The search described below seeks the strain along [0001] under uniaxial stress at which Ta2Nb3V2C7 (R3m) has a mean nearest-neighbour distance of 2.1606 Å, within 0.0006 Å, with every run done with PBEsol in VASP. Runs are available at -3, -2, -1 and 0 % and at no other settings, which means the setting in question can only be one of these.

The search begins at -2 %, where the result is 2.1594 Å.

It is known that stretching a crystal usually moves its atoms apart. With the current value too low, this pointed the search toward -1 %, and the run there gave 2.1623 Å. The search ended without a setting inside the tolerance. Between the neighbouring settings -2 % and -1 %, the results bracket 2.1606 Å, yet both miss it by too much. The closest is -2 % with 2.1594 Å, while linear interpolation places the target near -1.6 %.